For CoWP (Pnma), we search for the share of W replaced by Mn that brings the formation energy to −0.642 eV/atom within 0.010 eV/atom. Each run is a PBE calculation in SIESTA. Only the settings 0, 25, 50, 75 and 100 % can be computed, and the search is restricted to these values.

The search begins at 75 %, with a result of −0.579 eV/atom. The value is above the target. With only one point we cannot tell the direction, so we try 25 % next and get −0.458 eV/atom. That step moved away from the target. The next run is at 100 %, on the other side, and gives −0.645 eV/atom. The result lies within the tolerance, which completes the search after three runs. Interpolation between the runs puts exactly −0.642 eV/atom at roughly 98.9 %.